Search over biaxial strain in the (001) plane for a chosen minimum direct gap of Al2InN3 (Cc)

At which biaxial strain in the (001) plane does the minimum direct gap of Al2InN3 (Cc) come to 2.220 eV, within 0.010 eV? This was answered with PBEsol calculations in Quantum ESPRESSO 7.5. Runs were possible only at -2.25, -1.5, -0.75 and 0 %.

At 0 %, the first run gave 2.004 eV.

An initial value below the target, obtained at the limit of the range, left settings on only one side to try. Next was -0.75 %: 2.086 eV.

A straight line through the last two runs reached the target at about -1.98 %. The nearest available setting, -2.25 %, gave 2.220 eV.

This was close enough to 2.220 eV to end the search. In total it took three runs.